Kr (fcc): pressure required for a given minimum direct gap

Question: at which pressure does the minimum direct gap of Kr (fcc) reach 6.82 eV, within 0.02 eV? Answered by calculations with LDA in Elk 10.4.9. Before these calculations, the structures had been relaxed with HSE06+D3. Given: calculations can be carried out at 0, 2, 4, 6 and 8 GPa and at no intermediate or further setting.

Starting at 8 GPa: 7.22 eV. Since the first run already sat at an end of the range and came out too high, every remaining candidate lies on one side of it. Next: 6 GPa. Result: 7.10 eV. The linear estimate is about 1.3 GPa, and the nearest setting available is 2 GPa. It gives 6.83 eV. The result lies within the tolerance around the target 6.82 eV. The search stops after three runs.

Table of runs, in the order performed:

| pressure (GPa) | minimum direct gap (eV) |
|---|---|
| 8 | 7.22 |
| 6 | 7.10 |
| 2 | 6.83 |